The goal is a density of 11.137 g/cm³, to within 0.100 g/cm³, among 11 crystals that contain sulfur. Candidates are calculated one after another with PET-OMat-S in UPET 0.3.1. Already available for every candidate is its mean atomic mass:

\begin{tabular}{lrr}
\hline
candidate & structure & mean atomic mass (u) \\
\hline
ZnCuTeS & R3m & 72 \\
Sc2ZnS4 & spinel & 41 \\
PtS & NiAs type & 114 \\
Mg3Hg2SeS4 & R3m & 68 \\
TaCuS3 & Amm2 & 68 \\
BaTiH2S2 & Pmm2 & 42 \\
PrVSO2 & P4/mmm & 51 \\
Nb5TeSeS2 & Cm & 82 \\
Cd5SeS4 & R3m & 77 \\
Zn2Cd3S5 & Cm & 63 \\
CrAgS2 & R3m & 56 \\
\hline
\end{tabular}

Guide for the choice: in earlier results for crystals that contain sulfur, the density was mostly higher where the mean atomic mass was higher.

The calculation for CrAgS2, the first candidate, yields 5.025 g/cm³.

Too low, so next comes a crystal with a higher mean atomic mass: PtS, at 114 u. It gives 11.166 g/cm³.

PtS reaches 11.166 g/cm³, close enough to 11.137 g/cm³, and the search ends after two runs.